For TiNbV2O8 (Cmmm) we search for the biaxial strain in the (001) plane that gives a volume per atom of 10.28 Å³ within 0.01 Å³. Each run is a PBEsol calculation in VASP. Only -1.5, -1, -0.5 and 0 % are available as settings for a run.

The first run, at 0 %, gives 10.41 Å³. The value so far is too high. Since stretching a crystal usually gives it more volume, the next setting to try is −0.5 %, which gives 10.34 Å³. Drawing a straight line through the last two points puts the target near −0.93 %. So we go to −1 %, which gives 10.28 Å³. This is close enough to the target of 10.28 Å³, and the search stops after three runs.